Search over biaxial strain in the (001) plane for a specified in-plane stress of ScTaMo2 (P2/m)

The question is at which biaxial strain in the (001) plane the in-plane stress of ScTaMo2 (P2/m) reaches -5.9 GPa, within 0.5 GPa. Calculations with PBE in VASP are used to answer it. Only the settings -2, -1, +1 and +2 % were available for the calculations.

The first run, at +1 %, gave 2.5 GPa.

Since the value so far is too high and more stretching needs more tensile stress, the search continued with -2 %. This run gave -5.6 GPa.

The run at -2 % gives -5.6 GPa, which satisfies the target. This concludes the search, which required two runs.